### A screen of crystals of space group I-42d by band gap

Which of 14 crystals of space group I-42d had a band gap of 0.919 eV, within 0.100 eV? The band gap was calculated for one candidate at a time with PBE in GPAW 26.7.0. The structures used here had first been relaxed with PBEsol. Each candidate's mean atomic mass was already available and is listed below.

| candidate | mean atomic mass (u) |
|---|---|
| CdSnAs2 | 95.24 |
| HfSi2N4 | 41.53 |
| GaAgSe2 | 83.88 |
| GeS2 | 45.58 |
| GaCuSe2 | 72.80 |
| Si2GeN4 | 26.40 |
| SiS2 | 30.74 |
| ZnSiAs2 | 60.83 |
| ZnCdTe2 | 108.25 |
| ZnSiP2 | 38.85 |
| SnS2 | 60.94 |
| MgZnO2 | 30.42 |
| CdGeP2 | 61.75 |
| GeSn2N4 | 52.30 |

Among crystals of space group I-42d, a higher mean atomic mass had mostly gone together with a smaller band gap in earlier results. The search made use of this. First came GaAgSe2, and its band gap turned out to be 0.340 eV. That was too low, so the next candidate had a lower mean atomic mass: GaCuSe2, with 72.80 u. It gave 0.219 eV. The result for GaCuSe2 moved away from the target, against the rule of thumb, so the mean atomic mass was not all that counted. The search went on. With the result too low, the next pick was ZnSiAs2, whose mean atomic mass was lower at 60.83 u. It gave 1.173 eV. Joining the last two results with a straight line suggested a mean atomic mass near 64.02 u. CdGeP2, at 61.75 u, was the nearest remaining choice and gave 0.892 eV. With that result, the search had found its crystal after four runs.